**Search among crystals that contain strontium for a specified Young's modulus**

Among 12 crystals that contain strontium, a crystal with a Young's modulus of 166.7 GPa ± 7.0 GPa is sought. Candidates are calculated one after another using MACE at the MACE-MPA-0 level.

The volume per atom of each candidate is known from earlier calculations and is listed below.

```
candidate	structure	volume per atom (Å³)
Sr2ZrSnO6	C2/m	14.0
Sr2HfPbO6	P4/mmm	14.9
BaSrRu2O6	Amm2	13.2
Ba2SrZrSn2O9	P3m1	14.7
Ba2SrRu3O9	P4/mmm	13.1
BaSrAs	Imm2	36.2
KSr2AsCl2	P-6m2	32.2
SrTi2PbO6	Cmcm	12.4
SrYCo4C4	F222	11.6
SrC2	C2/c	19.3
Sr2Hf2SiCl5	Immm	24.4
SrGa3	Cu3Au type	23.5
```

Among crystals that contain strontium, a larger volume per atom has mostly been found together with a lower Young's modulus in earlier results, and the search is guided accordingly.

A first calculation for KSr2AsCl2 gave a Young's modulus of 28.7 GPa. To bring the value up, the next pick had a smaller volume per atom. It was SrC2, whose volume per atom was 19.3 Å³, and the result was 50.9 GPa. Being below the target, the result points to a smaller volume per atom. For SrYCo4C4 (volume per atom 11.6 Å³), the calculation gave 164.0 GPa. With this result inside the tolerance, the search among the crystals was concluded after three runs.